### Screening of crystals that contain copper for a target Grüneisen parameter

This section searches 10 crystals that contain copper for a Grüneisen parameter of 1.55, within 0.06. Calculations are done individually with UPET 0.3.1, using PET-OMAD-S.

Values of shear modulus for each candidate, from earlier calculations, are listed below.

```
candidate            shear modulus (GPa)
CuSe2 (Pa-3)                        23.1
NbCu3Se4 (P-43m)                    22.1
Mg4Cu4SnSb3 (P-43m)                 39.6
Cu2HgI4 (P-42m)                      9.2
AlCoCu2 (P4/mmm)                    78.7
Sc4CuRu3 (Im-3m)                    53.1
YCu5 (P6/mmm)                       45.9
Al2Cu (Cmcm)                        33.4
HfZnCu2 (Heusler)                   36.1
CuMo3 (Cu3Au type)                  59.3
```

For crystals that contain copper, earlier results indicate that a higher shear modulus mostly goes with a larger Grüneisen parameter. The next candidate is chosen on this basis. Cu2HgI4 is calculated first and gives 0.15. Below target. Next is Sc4CuRu3, with a higher shear modulus (53.1 GPa). Result: 1.57. This meets the target of 1.55, so the search ends with this crystal after two runs.